The aim is to find the pressure at which the mean nearest-neighbour distance of ZnTe (zinc blende) equals 2.666 Å, within a tolerance of 0.002 Å. The calculations use PBE+U in VASP. The set of settings at which calculations were possible is limited to 0, 0.5, 1, 1.5 and 2 GPa.

The first calculation, at 1 GPa, gives 2.648 Å. Given that the present result is too low, and given that pressure usually brings the atoms closer together, the appropriate next setting is 0 GPa. It gives 2.667 Å. Since this agrees with the target of 2.666 Å to within the tolerance, the search concludes after two runs.